**Search over pressure for the target density of RbBr (rock salt)**

At which pressure does the density of RbBr (rock salt) reach 3.62 g/cm³, within 0.03 g/cm³? We answer this with MACE-MPA-0+D3(BJ) calculations in MACE 0.3.16. The available runs cover 0, 1, 2, 3 and 4 GPa and no other settings.

A first run at 0 GPa returns 3.40 g/cm³. Because pressure raises the density, a result that is too low points to 1 GPa as the next setting. That run gives 3.64 g/cm³.

With the result inside the tolerance around the target of 3.62 g/cm³, the search finishes after two runs. Between the runs, exactly 3.62 g/cm³ corresponds to about 0.92 GPa by interpolation.